Which of the crystals of space group C2/m comes closest to the wanted effective electron mass

Among 12 crystals of space group C2/m, one is sought whose effective electron mass equals 1.449 mₑ to within 0.050 mₑ. Candidates are calculated one by one with r2SCAN+D3(BJ) in VASP.

Values of the minimum direct gap from earlier calculations are given below for all candidates.

| candidate | minimum direct gap (eV) |
|---|---|
| Sb2S3 | 1.390 |
| Cd3Bi2S2Cl8 | 3.125 |
| Hg3Bi2S2Cl8 | 3.478 |
| Zn3Bi2S2Cl8 | 3.192 |
| Bi4Sb2Te9 | 0.594 |
| GaB3N4 | 2.261 |
| Mg3Bi2S2Cl8 | 2.370 |
| NbSeSBr2 | 1.230 |
| Bi6Te3Se4S2 | 1.160 |
| GeSnSe2S2 | 0.769 |
| BiBr | 0.971 |
| HfSn2S6 | 1.481 |

In earlier results for crystals of space group C2/m, the minimum direct gap and the effective electron mass mostly rise together: a larger minimum direct gap comes with a larger effective electron mass. The search uses this.

1. For the first candidate, NbSeSBr2, the calculated effective electron mass is 1.339 mₑ.
2. The value lies below the target. Next comes HfSn2S6, which has a larger minimum direct gap, namely 1.481 eV, and gives 0.769 mₑ.
3. The value for HfSn2S6 went against the rule of thumb, away from the target. This shows that the minimum direct gap does not account for everything. The search carries on. To raise the value, a candidate with a larger minimum direct gap is taken: Cd3Bi2S2Cl8, at 3.125 eV. The result is 0.808 mₑ.
4. A value below the target calls for a larger minimum direct gap. The choice is Hg3Bi2S2Cl8, whose minimum direct gap is 3.478 eV, and its result is 1.428 mₑ.

This is the crystal sought. The search ends after four runs.